# Screening films with (11-20) faces for a chosen value of electron affinity

Which of the 9 films with (11-20) faces has an electron affinity of 3.35 eV, within 0.03 eV? We calculate the electron affinity of one candidate after another with HSE06 in VASP 6.6.1. Before these calculations, the structures were relaxed with PBE, which is not the method used for the values themselves. For reference, the table lists the band gap of each candidate, taken from earlier calculations.

```
candidate,crystal structure,film,band gap (eV)
Mg3Bi2(11-20),P-3m1,4.7 Å,1.470
CaMgAl4Si4(11-20),–,"8 Å, Mg at the surface",0.535
TiSiC2(11-20),P3m1,6.4 Å,1.702
GaIn2SbP2(11-20),P3m1,6.4 Å,1.058
MgCd2Te3(11-20),P3m1,7.0 Å,2.507
GaInSb2(11-20),R3m,9.1 Å,1.196
Li2Zn2AsP(11-20),R3m,6.2 Å,1.365
In2SbAs(11-20),P3m1,4.5 Å,2.192
Si2Sn(11-20),P-3m1,"8.3 Å, H-capped",1.859
```

Earlier results for films with (11-20) faces show that those with a larger band gap mostly have a smaller electron affinity, and we use this to guide the choice of the next candidate. The search starts with GaInSb2(11-20), for which the result is 3.74 eV. The result is too high, so we pick TiSiC2(11-20), which has a larger band gap of 1.702 eV. Its calculation gives 3.25 eV. Drawing a straight line through the last two results, we expect the target near a band gap of 1.599 eV. The closest remaining candidate is Mg3Bi2(11-20) (1.470 eV), which yields 3.35 eV. This is the crystal we were looking for, so the search ends here after three runs.